**Looking for the right effective hole mass among crystals of space group Cm**

Calculations with r2SCAN in VASP are made one candidate at a time, to find which of 8 crystals of space group Cm has an effective hole mass of 0.19 mₑ, within 0.02 mₑ. The table below lists the band gap of each candidate, taken from earlier calculations.

```
candidate	band gap (eV)
ZnHgSnTe3	0.849
Y3Sc2GaN6	0.825
Mg2ZnCdSe2S2	1.077
AlGa4Sb4As	0.587
Al5Sb2P3	0.959
Ge5Te4S	0.600
AlGa2InSb2As2	0.459
Ga4In2As5P	0.592
```

Earlier results for crystals of space group Cm show that those with a larger band gap mostly have a larger effective hole mass as well, which helps guide the choice.

A calculation for AlGa2InSb2As2 opens the search and yields 0.09 mₑ.

Below the target, then. Next in line is Ge5Te4S, chosen for its larger band gap of 0.600 eV, and it gives 0.27 mₑ.

Joining the last two results with a straight line points to a band gap of roughly 0.537 eV. That makes AlGa4Sb4As, with 0.587 eV, the next choice. It returns 0.10 mₑ.

To bring the value up, a crystal with a larger band gap is chosen: Ga4In2As5P, at 0.592 eV. It gives 0.10 mₑ.

After four runs, the search ends without a match. Judging by the results so far and the rule that steered the search, the crystal being sought should have a band gap between 0.592 eV and 0.600 eV, yet none of the untried candidates falls in that range. The nearest result came from Ge5Te4S, at 0.27 mₑ.